Which of 11 crystals of space group Imm2 has a band gap of 4.1 eV, within 0.1 eV, is determined by calculating the band gap for one candidate at a time with PBE0@PBE in GPAW. Structural relaxation had been carried out separately, with PBEsol, prior to these calculations. The table below lists the known mean atomic mass of each candidate.

```
candidate      mean atomic mass (u)
Al2GaP2N                       33.3
GaIn4P5                        68.4
Al4BAs5                        49.3
MgPb2TeSe2                    120.7
MgCd2Te3                      105.3
Mg4Cd4TeSe3S4                  65.0
NaLaZr2O6                      44.0
Ga2InAsP2                      65.2
Si3Ge3N8                       29.6
Al2GaAsP2                      43.4
Al3AsP2                        36.3
```

Earlier results for crystals of space group Imm2 show that those with a higher mean atomic mass mostly have a smaller band gap. For crystals of space group Imm2, this is used to guide the choice.

A value of 2.2 eV is calculated for the first candidate, Ga2InAsP2.

A lower mean atomic mass is sought because the last value is too low. The candidate Si3Ge3N8 (29.6 u) is taken and gives 4.1 eV.

This result is close enough to 4.1 eV, and the crystal is taken as the one sought. In total, two runs were made.